The search covers 12 crystals that contain zirconium for a mean nearest-neighbour distance of 1.8287 Å, within 0.0200 Å. Each candidate is run separately with rigid-ion Morse in LAMMPS 22 Jul 2025.

Known mean atomic mass of the candidates:

| candidate | mean atomic mass (u) |
|---|---|
| ZrSiGe2O8 (Amm2) | 32.7 |
| Ca2ZrSnO6 (Pmm2) | 38.6 |
| ZrSiGe2O8 (Pm) | 32.7 |
| ZrSiSnO6 (P2) | 37.1 |
| Zr4GeO10 (R-3m) | 39.8 |
| BaCaZr2O6 (Cmmm) | 45.6 |
| BaSrZrSnO6 (P4mm) | 53.1 |
| ZrSiGe2O8 (C2/m) | 32.7 |
| BaSr3Zr2Sn2O12 (I4mm) | 50.6 |
| ZrSi3O8 (Cmmm) | 25.3 |
| Ba2ZrTiO6 (Amm2) | 51.0 |
| Zr3SnO8 (Immm) | 43.4 |

Earlier results for crystals that contain zirconium show that a higher mean atomic mass mostly goes with a larger mean nearest-neighbour distance, which guides the choice.

First up is Zr4GeO10, at 2.1300 Å. To come down, the next choice is ZrSi3O8, whose mean atomic mass of 25.3 u is lower. It gives 1.8281 Å. This is the crystal that was wanted, and the search ends.